Search over share of O replaced by S for BaO (rock salt). Target density: 4.689 g/cm³ within 0.090 g/cm³. Each run is a PBEsol calculation in VASP 6.6.1. The available settings are 0, 25, 50, 75 and 100 %. No others can be run.

Starting point: 100 %. Result: 4.434 g/cm³. An extreme setting was used for the first run. The value it gave was too low. The search can only move one way from there. 50 % came next. It gave 4.971 g/cm³. The last two points on a straight line give about 76 % for the target. The run goes to 75 %, the nearest option, and gives 4.655 g/cm³. The value is within the tolerance. The target was 4.689 g/cm³. Runs made: three runs.